# Screening crystals of space group P3m1 for a given value of minimum direct gap

The task is to find, among 8 crystals of space group P3m1, a crystal whose minimum direct gap lies within 0.02 eV of 1.09 eV. Candidates are calculated one after the other with revPBE in GPAW. Structural relaxation had been done earlier, with PBE+D3(BJ).

Each candidate's mean atomic mass is known beforehand and is shown in the following table.

```
candidate,mean atomic mass (u)
Mo2TeS3,69.28
W4TeSe7,117.98
HfSnSe3S,94.36
TiSn2Se3S3,68.71
GeSn2Se3S3,71.46
HfSn2Se3S3,83.22
ZrSn2Se3S3,73.53
WMoTeS3,83.93
```

The search is guided by earlier results for crystals of space group P3m1, in which those with a higher mean atomic mass mostly also have a larger minimum direct gap.

The first candidate is HfSn2Se3S3, and its minimum direct gap comes out as 1.25 eV. This is too high, so a crystal with a lower mean atomic mass is next: ZrSn2Se3S3, whose mean atomic mass is 73.53 u. It gives 1.17 eV. The result is too high. Turning to a lower mean atomic mass, the next candidate is TiSn2Se3S3 (68.71 u), which gives 0.33 eV. A straight line through the last two results puts the target at a mean atomic mass of about 73.07 u. Of the candidates left, GeSn2Se3S3 comes nearest (71.46 u), and it gives 0.76 eV. The search stops without a match. Based on the values obtained so far, a suitable crystal would need a mean atomic mass from 71.46 u to 73.53 u, and no remaining candidate has one in that range. Of the crystals computed, ZrSn2Se3S3 came nearest, with 1.17 eV.